From a pool of 13 crystals that contain germanium, one candidate at a time is calculated with PBE+D3(BJ) in Quantum ESPRESSO 7.5, with the goal of finding a band gap of 3.65 eV to within 0.10 eV. All structures had been optimised with PBE before the present calculations. Known values of the mean atomic mass for all candidates are summarised as follows.

| candidate | structure | mean atomic mass (u) |
|---|---|---|
| SiGeO4 | P-42_1m | 27 |
| ZnGeN2 | Pna2_1 | 42 |
| Si3GeO8 | C2 | 24 |
| Ga4GeO8 | C2/m | 37 |
| GeO2 | Pbcn | 35 |
| Ge3N4 | Fd-3m | 39 |
| MgGeBiP | R3m | 84 |
| CaGe2 | Cmmm | 62 |
| SiGe2Sn3C2 | Cmm2 | 69 |
| Si2GeC | P3m1 | 35 |
| Si2Ge3SnN8 | P1 | 36 |
| Li2Al2SiGe3O12 | P1 | 25 |
| CaGe2 | R-3m | 62 |

Earlier results for crystals that contain germanium indicate that those with a higher mean atomic mass mostly have a smaller band gap, and this trend guides the choice of candidates.

The initial calculation, for SiGeO4, returns a band gap of 2.67 eV.

With the value too low, a lower mean atomic mass is sought, and Si3GeO8 (24 u) is selected. It returns 4.69 eV.

As this exceeds the target, a crystal with a higher mean atomic mass is chosen next: Li2Al2SiGe3O12, with 25 u, which gives 3.64 eV.

This crystal thus satisfies the target, and the search ends after three runs in total.